Worked exercise: setting the density of K2SeBr3Cl3 (R-3m) through the share of K replaced by Rb

The exercise asked at which share of K replaced by Rb the density of K2SeBr3Cl3 (R-3m) reached 3.284 g/cm³, within 0.020 g/cm³. Calculations with PBE+D3(BJ) in VASP were used to answer it. Calculations were limited to the settings 0, 25, 50, 75 and 100 %.

Starting at 100 %, we found 3.607 g/cm³. With the first run at the end of the available range and its result too high, every remaining candidate lay on one side. We took 50 % next and obtained 3.403 g/cm³.

A straight line through the last two runs reached the target at about 21 %. The nearest available setting was 25 %, which gave 3.298 g/cm³. The value was within the tolerance of the target, which ended the search.

The table below lists every run described above, in the order in which it was carried out.

\begin{tabular}{lr}
\hline
share replaced (\%) & density (g/cm³) \\
\hline
100 & 3.607 \\
50 & 3.403 \\
25 & 3.298 \\
\hline
\end{tabular}